For MoTe2 (single layer), the biaxial strain in its plane is varied until the ionisation energy is 5.17 eV within 0.01 eV. All runs use HSE06 in VASP 6.6.1. The structures used here were relaxed with PBE in advance. The settings open to calculation are -2.4, -1.2, 0, +1.2 and +2.4 %, and no others.

Starting at 0 % gives 5.20 eV. Too high. With one run the direction is unknown, so a second run is made at -2.4 %: 5.12 eV. A linear estimate through the last two results gives about -0.9 %. Nearest available is -1.2 %: 5.16 eV. This meets the target within the tolerance. The search ends after three runs.